Locating a prescribed band gap within crystals that contain iodine

The task is to find a crystal with a band gap of 3.990 eV, within 0.200 eV, among 13 crystals that contain iodine. Each candidate is calculated separately with PBEsol in VASP 6.6.1. Previous calculations supply the formation energy for all candidates. They are listed below.

\begin{tabular}{lr}
\hline
candidate & formation energy (eV/atom) \\
\hline
Cs2GeSnI6 (Fm-3m) & -1.0759 \\
InIO3 (P6\_3) & -0.5336 \\
Sn2P2IBr (Cm) & -0.1328 \\
CuAgI2 (P-4m2) & -0.3119 \\
Rb3I2Br (P4/mmm) & -1.6835 \\
SnPI (Cm) & -0.0783 \\
Li6IBrCl4 (Cmmm) & -1.7191 \\
Sn2SbI (P-6m2) & -0.2205 \\
NaIO3 (P2\_13) & -1.0549 \\
K2AuBiI6 (Fm-3m) & -0.8708 \\
NaScI2N2 (P4/mbm) & -0.9258 \\
NaTiIN (R3m) & -0.8435 \\
SrICl (half-Heusler) & -2.1269 \\
\hline
\end{tabular}

Among crystals that contain iodine, a higher formation energy has in earlier results mostly gone together with a smaller band gap. The search draws on this tendency.

The first candidate is NaScI2N2. Its band gap comes out as 0.000 eV.

The next candidate, SrICl, has a lower formation energy of −2.1269 eV/atom, since the last result was too low. It gives 4.091 eV.

The tolerance is satisfied. The search ends with this crystal.